**Searching among crystals of space group Pm-3m that contain sulfur for a crystal with a chosen minimum direct gap**

Among 9 crystals of space group Pm-3m that contain sulfur, one with a minimum direct gap of 3.1 eV within 0.1 eV is sought. The calculations use PBE in VASP 6.6.1, one candidate at a time.

Listed here is formation energy for the candidates, as found in earlier calculations.

| candidate | formation energy (eV/atom) |
|---|---|
| Pb4SeS3 | -0.533 |
| Ba4Se3S | -2.084 |
| Mg3CdS4 | -1.175 |
| Mg4Se3S | -1.272 |
| K8SeS3 | -1.072 |
| Li8SeS3 | -1.329 |
| Ag3SI | -0.080 |
| Li8S3O | -1.404 |
| Na8SeS3 | -1.069 |

For crystals of space group Pm-3m that contain sulfur, earlier results indicate that minimum direct gap mostly falls where formation energy is higher. The search uses this to pick candidates.

A first calculation on Ag3SI yields 1.1 eV. Too low. Next is Li8SeS3, whose formation energy of -1.329 eV/atom is lower, with a result of 3.1 eV. The search is complete after two runs, since this crystal meets the target.